The task is to find, among 9 crystals of two elements, one with a maximum zone-centre phonon frequency without LO shift of 218.57 cm⁻¹ ± 10.00 cm⁻¹. The candidates are calculated one after another with PET-OMat-S in UPET. Values of volume per atom, known from earlier calculations, are as follows for each candidate.

```json
[
  {"candidate": "InAu3", "structure": "Fm-3m", "volume per atom (Å³)": 18.91},
  {"candidate": "V2Al", "structure": "P4_2/mnm", "volume per atom (Å³)": 14.03},
  {"candidate": "Mn3Si", "structure": "Cu3Au type", "volume per atom (Å³)": 11.66},
  {"candidate": "CdO", "structure": "zinc blende", "volume per atom (Å³)": 17.09},
  {"candidate": "In2Pb", "structure": "antifluorite", "volume per atom (Å³)": 34.24},
  {"candidate": "CoPt", "structure": "P4/mmm", "volume per atom (Å³)": 13.44},
  {"candidate": "Ge3N2", "structure": "R3m", "volume per atom (Å³)": 14.17},
  {"candidate": "Al3Co", "structure": "P6_3/mmc", "volume per atom (Å³)": 14.15},
  {"candidate": "HfCo", "structure": "CsCl type", "volume per atom (Å³)": 15.75}
]
```

For crystals of two elements, earlier results suggest that a larger volume per atom usually comes with a lower maximum zone-centre phonon frequency without LO shift, so the choice follows that trend. First, Ge3N2 is calculated, with a maximum zone-centre phonon frequency without LO shift of 519.31 cm⁻¹. The last value is too high. Choosing a larger volume per atom leads to In2Pb, with a volume per atom of 34.24 Å³, which gives 78.70 cm⁻¹. The result is below the target. The next candidate should have a smaller volume per atom, and InAu3 (volume per atom 18.91 Å³) gives 115.92 cm⁻¹. The last value is too low. Choosing a smaller volume per atom leads to HfCo, with a volume per atom of 15.75 Å³, which gives 162.41 cm⁻¹. After four runs, the search stops. The guiding rule, applied to the results so far, calls for a volume per atom between 14.17 Å³ and 15.75 Å³, and no candidate that remains untried has a volume per atom in that interval. The nearest value was found for HfCo: 162.41 cm⁻¹.